Which strain along [0001] under uniaxial stress gives Au5Sn (R32) the wanted product of resistivity and mean free path

Search for Au5Sn (R32): at what strain along [0001] under uniaxial stress is the product of resistivity and mean free path equal to 14.257 ×10⁻¹⁶ Ω m², within 0.070 ×10⁻¹⁶ Ω m²? Each run is a PBEsol calculation in the unnamed plane-wave code. Runs are available only at 0, +0.8, +1.6 and +2.4 %.

Starting at +0.8 % gives 13.079 ×10⁻¹⁶ Ω m². That is too low. One run does not show which way to go. A second run is made at +2.4 %. It gives 14.213 ×10⁻¹⁶ Ω m². That is close enough to 14.257 ×10⁻¹⁶ Ω m². Search done after two runs.